Which of 8 crystals of space group Immm has a maximum zone-centre phonon frequency without LO shift of 332.54 cm⁻¹, within 10.00 cm⁻¹? The maximum zone-centre phonon frequency without LO shift is calculated for one candidate at a time with PBEsol in the unnamed plane-wave code. For each candidate, the bulk modulus from earlier calculations is as follows.

```
candidate,bulk modulus (GPa)
Ti2VC3,287.8
Sc2TeS2,53.3
AlMo3,229.0
Sc3In2N5,199.3
Ta2NbC3,336.8
Mn2ZnS3,67.4
V3CN2,332.0
YSc2N3,194.2
```

Among crystals of space group Immm, a higher bulk modulus has mostly gone with a higher maximum zone-centre phonon frequency without LO shift in earlier results. The choice of candidates follows this rule.

Ta2NbC3 is taken first and gives 643.77 cm⁻¹. To lower the result, YSc2N3, with a lower bulk modulus of 194.2 GPa, is calculated next: 548.03 cm⁻¹. The value is too high. Sc2TeS2 is calculated next, because its bulk modulus of 53.3 GPa is lower. The result is 331.10 cm⁻¹. It is thus the crystal sought, found after three runs.